Calculations with PBEsol in VASP were run one candidate at a time to find which of 14 crystals that contain cobalt had a density of 10.7 g/cm³, within 0.1 g/cm³.

The table below gives the mean atomic mass of every candidate, which was known beforehand.

```
candidate    structure  mean atomic mass (u)
Ti2NbCo9          Cmmm                    60
Mn3FeCo4P4          Pm                    48
Co2Ag3Ru          P2/m                    90
CoCu3         P6_3/mmc                    62
Lu2TiCoO6        Fm-3m                    55
Ti2Ta2NbCo5     P4/mmm                    85
Co6Pd            P-3m1                    66
Rb2Co3S4          Fmmm                    53
Fe3Co4Ni5         P2/m                    58
CoIrSiGe        Pmn2_1                    88
CoMo7             Cmmm                    91
CoCuSiGe        Pmc2_1                    56
Co3Pd            P-6m2                    71
Zn11Co2          I-43m                    64
```

Among crystals that contain cobalt, earlier results indicated that the density was mostly higher where the mean atomic mass was higher. The search was guided by this. CoIrSiGe was taken first, and its density came out at 10.9 g/cm³. With the result too high, we chose Ti2Ta2NbCo5, whose mean atomic mass of 85 u was lower. Its calculation gave 10.7 g/cm³. That result matched 10.7 g/cm³ within the tolerance, so the search stopped after two runs.